**Selection of a crystal with a chosen band gap from crystals of three elements**

Candidates from a set of 13 crystals of three elements are calculated in turn, with PBE0@PBE in GPAW, until one has a band gap within 0.100 eV of 4.153 eV. The geometries come from an earlier relaxation with r2SCAN. Known values of mean atomic mass for the candidates are listed below.

```
candidate          mean atomic mass (u)
Cs2SnCl6 (Fm-3m)                   66.4
InHO2 (Pmn2_1)                     37.0
KBiS2 (R-3m)                       78.0
Al3InP4 (Pm)                       40.0
AlIn2As3 (Imm2)                    80.2
NaIO4 (I4_1/a)                     35.6
TaNbO5 (Pmn2_1)                    50.6
Ga3AlAs4 (P3m1)                    67.0
Rb2CO3 (P6_3/mcm)                  38.5
Cd6TeSe5 (Cm)                      99.7
GeSnN2 (Ima2)                      54.8
Cd4SeS3 (P3m1)                     78.1
AgBiI4 (Imma)                     137.4
```

Among crystals of three elements, a higher mean atomic mass has mostly gone with a smaller band gap in earlier results. The choice of candidates follows this.

1. The calculation for AgBiI4, the first candidate, yields 2.686 eV.
2. This is too low, so a crystal with a lower mean atomic mass is next: Cd6TeSe5, with 99.7 u. It gives 1.791 eV.
3. The rule of thumb fails for Cd6TeSe5, whose result moved away from the target. The mean atomic mass is therefore only a partial guide, and the search continues. To raise the value, a candidate with a lower mean atomic mass is taken: GeSnN2, at 54.8 u. The result is 1.876 eV.
4. The value lies below the target. Next comes NaIO4, which has a lower mean atomic mass, namely 35.6 u, and gives 4.875 eV.
5. By a linear estimate from the last two results, the target corresponds to a mean atomic mass near 40.2 u. Al3InP4, with 40.0 u, is the closest remaining candidate and gives 2.914 eV.
6. A value below the target calls for a lower mean atomic mass. The choice is InHO2, whose mean atomic mass is 37.0 u, and its result is 4.210 eV.

The result matches the target of 4.153 eV within the tolerance. This crystal is the one looked for.